In this section I look for the biaxial strain in its plane that brings the electron affinity of Ge2SeS (single layer) to 3.393 eV, within 0.010 eV, with calculations done in GPAW at the PBEsol level. Only the settings 0, +1, +2 and +4 % were available for the runs.

The search begins at +4 %, where the result is 3.658 eV. Run one used an end setting and came out too high. That leaves settings on one side only. Next is +2 %, which gives 3.513 eV.

The last two runs give a straight line that meets the target at roughly +0.3 %, and the run at the closest available setting, 0 %, gives 3.389 eV. That is within the tolerance, so this run concluded the search.